We want the biaxial strain in the (0001) plane that brings the maximum zone-centre phonon frequency without LO shift of Mg2HgTe2Se (P3m1) to 289.3 cm⁻¹, give or take 0.9 cm⁻¹. Calculations with PBE+D3(BJ), run in SIESTA 5.4.2, are used to find it. Worth bearing in mind that runs are limited to -1.2, 0, +1.2 and +2.4 %.

First run at 0 %: 303.6 cm⁻¹. As the value is too high and a single run gives no direction, the next run is at -1.2 %. It comes out at 306.5 cm⁻¹. Wrong direction. Going to the other side, at +1.2 %, gives 299.3 cm⁻¹. Right direction, too short a step. Moving on to +2.4 % gives 288.9 cm⁻¹. Inside the tolerance, so no further runs are needed. Four runs in all.